Screening crystals that contain sulfur by Fermi velocity

Search across 13 crystals that contain sulfur. Target Fermi velocity: 6.089 ×10⁵ m/s ± 0.200 ×10⁵ m/s. Each candidate is run with PBE in CP2K.

Earlier calculations supply mean nearest-neighbour distance for all candidates, listed below.

```
candidate,structure,mean nearest-neighbour distance (Å)
ScS,rock salt,2.6018
LuS,NiAs type,2.7207
NbSF2,P4/mmm,2.1357
Hg2TeS,P4/mmm,2.9465
VS,NiAs type,2.3828
CuInS2,C2/m,2.5326
LuS,zinc blende,2.5789
ZrS,P4/nmm,2.6166
LiVSO,P3m1,2.1748
Ta2CS,R-3m,2.3038
TiS,zinc blende,2.3674
InS,CsCl type,3.0240
TiS,NiAs type,2.4785
```

Among crystals that contain sulfur, earlier results link a larger mean nearest-neighbour distance to a higher Fermi velocity in most cases. The search uses this to pick the next candidate.

Starting point Ta2CS, result 5.585 ×10⁵ m/s.

The result is below target, so TiS (zinc blende), with a larger mean nearest-neighbour distance of 2.3674 Å, is next. It gives 2.581 ×10⁵ m/s.

Against expectation, TiS (zinc blende) lands further from the target. So mean nearest-neighbour distance is not the only factor. Result too low. Next candidate Hg2TeS, mean nearest-neighbour distance 2.9465 Å, larger than before. Result 6.188 ×10⁵ m/s.

That matches the target of 6.089 ×10⁵ m/s, so this crystal is the answer. Search closed after three runs.